**Selecting crystals of four elements by formation energy**

Calculations with LDA in SIESTA 5.4.2, done one candidate at a time, are used to find which of 11 crystals of four elements has a formation energy of -1.341 eV/atom within 0.050 eV/atom. Known values of the volume per atom from earlier calculations are collected for all candidates here.

| candidate | volume per atom (Å³) |
|---|---|
| HfTi2W3N6 (P3m1) | 9.9 |
| Al3B2As3P2 (R3m) | 17.9 |
| Hf3Ta3Ge2C4 (P3m1) | 16.5 |
| Al2CuAgTe4 (Aem2) | 28.2 |
| TiAlWC (P-3m1) | 13.0 |
| HfCoNiSi2 (Cccm) | 12.8 |
| InSb2BrO4 (P4/mmm) | 15.3 |
| K2ZnHgAs2 (P-6m2) | 26.4 |
| NbWSn2S8 (P3m1) | 19.2 |
| GaCd4CuO6 (P2/m) | 11.5 |
| Pd2Pt2SiGe3 (Pm) | 15.6 |

In earlier results for crystals of four elements, crystals whose volume per atom is larger mostly had a higher formation energy. The search follows this rule within the family. For HfTi2W3N6, the first candidate, the calculation gives -1.496 eV/atom. Since the result falls short of the target, GaCd4CuO6 follows, its volume per atom being larger at 11.5 Å³. The result is -1.338 eV/atom. With this result, the crystal sought has been found, and the search stops after two runs.